**Dependence of the volume per atom of SrGaSiH (P3m1) on biaxial strain in the (10-10) plane**

This section determines the biaxial strain in the (10-10) plane at which the volume per atom of SrGaSiH (P3m1) equals 18.178 Å³ to within 0.070 Å³, using MS2 calculations in GPAW. The set of settings at which runs are possible is limited to -2.4, -1.2, 0, +1.2 and +2.4 %.

The search begins at +2.4 %, where the value is 19.531 Å³.

The current value is too high. It is known that stretching a crystal usually gives it more volume. The search therefore moves to 0 %, which yields 18.828 Å³.

A linear estimate from the last two runs gives about -2.2 %. Since -2.4 % is the nearest available setting, it is used next, yielding 18.132 Å³.

Since this is within the tolerance, the search terminates here, having required three runs.